Using VASP 6.6.1 with r2SCAN, I determine at which pressure the maximum zone-centre phonon frequency without LO shift of CuBiSeO (P4/nmm) is 464 cm⁻¹, to within 2 cm⁻¹. My calculations are restricted to the settings 0, 2.5, 5, 7.5 and 10 GPa, so I cannot evaluate any value in between.

I begin with a run at 0 GPa and obtain 419 cm⁻¹. I began at the extreme setting of the range. That result fell short of the target, which leaves only the settings on one side. With 5 GPa I get 444 cm⁻¹. A straight line through the last two runs reaches the target at about 9.0 GPa. The nearest available setting is 10 GPa, which gives 464 cm⁻¹. This is close enough to 464 cm⁻¹, so no further run is needed.